# Solution: a crystal among crystals that contain lead with a set shear modulus

Which of 16 crystals that contain lead has a shear modulus of 20 GPa, within 2 GPa? The shear modulus is calculated with PET-OMat-S in UPET, one candidate at a time. We begin from earlier calculations, which give the following formation energy for the candidates.

| candidate | formation energy (eV/atom) |
|---|---|
| Sn6Pb2Te2Se5S (Pm) | -0.4129 |
| GaSn2Pb2 (P2/c) | 0.0209 |
| Cs2CdPbBr6 (P4/mmm) | -1.4086 |
| Mg3PbSe2S2 (Cmmm) | -1.0415 |
| HgPt10Si2Pb (Pmmm) | -0.3355 |
| SiGePb (Imma) | 0.2511 |
| Si5Ge4PbC2 (Cm) | 0.3156 |
| ZrCu2PbS4 (Pm) | -0.7475 |
| AuRhPb4 (I422) | -0.0549 |
| CdPbSe2 (P6_3mc) | -0.5128 |
| Cs4SnPb3I12 (Pm) | -1.1556 |
| EuPbTe2 (R-3m) | -1.0383 |
| Si3PbC4 (P3m1) | 0.3698 |
| Ge12SnPb3 (Pm) | 0.1267 |
| SiGePbC (I2_12_12_1) | 0.5991 |
| CdPbP2 (I-42d) | 0.0906 |

The choice is guided by earlier results for crystals that contain lead, in which a higher formation energy mostly comes with a higher shear modulus.

1. The first candidate is Sn6Pb2Te2Se5S, with a shear modulus of 10 GPa.
2. To bring the value up, we pick a crystal whose formation energy is higher: AuRhPb4, at -0.0549 eV/atom. The result is 16 GPa.
3. A linear estimate based on the last two results points to a formation energy of about 0.1838 eV/atom. We take Ge12SnPb3, whose formation energy of 0.1267 eV/atom is closest among those left, and get 27 GPa.
4. A straight line through the last two results puts the target at a formation energy of about 0.0111 eV/atom. Among the remaining candidates, GaSn2Pb2 comes nearest, with 0.0209 eV/atom, and gives 9 GPa.
5. The result is below the target. We therefore turn to a crystal with a higher formation energy, namely CdPbP2 (0.0906 eV/atom), and obtain 21 GPa.

This crystal meets the target of 20 GPa within the tolerance, so it is the one we wanted.